### Finding a crystal with a target minimum direct gap among crystals that contain selenium

We look for a crystal among 11 crystals that contain selenium with a minimum direct gap of 0.83 eV, to within 0.08 eV. Each candidate is calculated separately, using PBE in FLEUR. The relaxation of the structures was carried out with PBEsol, before the calculations reported here.

To guide the choice, here is the mean atomic mass of every candidate, known before the search.

| candidate | mean atomic mass (u) |
|---|---|
| Mg3Te2Se (P-3m1) | 68 |
| Ca3GeSe4 (Pm-3m) | 64 |
| ZnSe (zinc blende) | 72 |
| Y2Se2S (P-6m2) | 74 |
| Pb3Se2S (I4/mmm) | 135 |
| Mg3CdSeS3 (P3m1) | 45 |
| Cd2TeSe (R3m) | 108 |
| Zn4SeS3 (P-43m) | 55 |
| Be4SeS3 (P-43m) | 26 |
| Pb3SeS2 (I4/mmm) | 127 |
| MgPb2SeS2 (P-3m1) | 97 |

To choose the next candidate, the workflow relies on earlier results for crystals that contain selenium: in these, a higher mean atomic mass mostly comes with a smaller minimum direct gap. First up is Cd2TeSe, with a result of 0.26 eV. That is too low, so the next candidate has a lower mean atomic mass: Y2Se2S, with 74 u. It gives 1.64 eV. The linear estimate from the last two results is a mean atomic mass of about 94 u. We take MgPb2SeS2, the nearest candidate left with 97 u, and obtain 0.79 eV. This is the crystal the search was looking for.